We want the pressure at which Ga6InAs7 (R3m) has a mean nearest-neighbour distance of 2.4601 Å, to within 0.0040 Å, and we find it with PBEsol calculations in VASP. Runs are possible at 0, 2, 4, 6 and 8 GPa, and at no other settings.

The first run, at 8 GPa, gives 2.3845 Å. The value so far is too low. Since pressure usually brings the atoms closer together, the next setting to try is 4 GPa, which gives 2.4179 Å. A straight line through the last two runs reaches the target at about −1.1 GPa. The nearest available setting is 0 GPa, which gives 2.4601 Å. This meets the target of 2.4601 Å within the tolerance, so no further runs are needed. In all, the search took three runs.